Using PET-OMAD-S in UPET 0.3.1, we determine at which biaxial strain in the (110) plane the density of TiN (rock salt) comes to 5.505 g/cm³, within 0.010 g/cm³. For this question, results exist at 0, +1, +2 and +3 % only.

The search starts at 0 %, and the value there is 5.535 g/cm³.

The value so far is too high. Since stretching a crystal usually lowers its density, the next setting to try is +1 %, which gives 5.465 g/cm³.

The target of 5.505 g/cm³ lies between the results for 0 % and +1 %, which are neighbouring settings, but neither result is within the tolerance. The closer of the two is 0 %, at 5.535 g/cm³. A straight line between the two results reaches the target at about +0.4 %.